The target is a volume per atom of 32.173 Å³ for AlIn4Sb5 (Imm2), with a tolerance of 0.060 Å³. The pressure is varied between runs, each calculated with PBEsol+D3(BJ) in SIESTA. At settings other than 0, 0.5, 1, 1.5 and 2 GPa, no runs could be done.

Starting at 1.5 GPa, one obtains 31.899 Å³.
The current result is too low, and pressure lowers the volume per atom. This fixes the side on which the next setting is chosen. At 1 GPa the calculation gives 32.186 Å³.
This result is close enough to the target of 32.173 Å³, so the search stops here, after two runs in total.